We determine the shear strain between [001] and [010] at which the mean nearest-neighbour distance of Si9Ge5 (Cm) reaches 2.369 Å to within 0.001 Å, using Tersoff calculations performed with LAMMPS. The available runs are restricted to settings of 0, +1.2, +2.4 and +3.6 %.

The first run, at 0 %, gives 2.372 Å. A result that is too high at the outermost setting leaves only one direction open. The subsequent run therefore used +2.4 %, for which the value was 2.366 Å. A straight line through the last two runs reaches the target at approximately +1.2 %. The nearest available setting, +1.2 %, gives 2.369 Å. With this result inside the tolerance, the search is complete after three runs in total.